A screen of crystals of three elements for a given maximum zone-centre phonon frequency without LO shift

Target: a maximum zone-centre phonon frequency without LO shift of 841.4 cm⁻¹ ± 30.0 cm⁻¹, sought among 15 crystals of three elements. Each candidate is a separate PBEsol calculation in Quantum ESPRESSO.

The candidates and their previously known mean atomic mass are listed here.

```
candidate                  mean atomic mass (u)
In2TeSe (P4/mmm)                            109
LaOF (R-3m)                                  58
Mg2ZnO3 (Immm)                               27
LiInSe2 (Pna2_1)                             70
LiGaO2 (P4/mmm)                              27
Zn3Ni2Cu (P4/mmm)                            63
SrMoO3 (cubic perovskite)                    46
Hg3Te2Se (I-4m2)                            156
Y3AlN4 (P-43m)                               44
TiSiO4 (Cmmm)                                23
MoPbO4 (I4_1/a)                              61
Na4H3F (P4/mmm)                              14
AgPtMo6 (Pm-3)                              110
SrTiO3 (P4mm)                                37
CdTiO3 (R-3)                                 42
```

Earlier work on crystals of three elements suggests that their mean atomic masses and maximum zone-centre phonon frequencies without LO shift mostly move in opposite directions, a higher mean atomic mass going with a lower maximum zone-centre phonon frequency without LO shift. That guided the selection here.

First candidate: Y3AlN4, 587.4 cm⁻¹. With the result too low, the next choice is TiSiO4, which has a lower mean atomic mass (23 u). The calculation gives 850.7 cm⁻¹. That matches 841.4 cm⁻¹ closely enough, so the search stops after two runs.